Finding the biaxial strain in the (0001) plane at which GaInP2 (P3m1) reaches a target strain normal to the plane

Goal: find the biaxial strain in the (0001) plane that gives GaInP2 (P3m1) a strain normal to the plane of -0.925 %, to within 0.100 %. Method: MACE-MPA-0 in MACE. Runs are possible only at -1.6, -0.8, +0.8 and +1.6 %.

The first run is at -1.6 %. It gives 0.991 %. The current result is too high. We know that a crystal that is stretched in a plane usually gets thinner across it. So we move to -0.8 %. The result there is 0.489 %. The last two runs define a straight line. It meets the target at roughly +1.45 %. At +1.6 %, the nearest setting, we get -0.936 %. This meets the target. At +1.6 %, the value is -0.936 %. The search took three runs.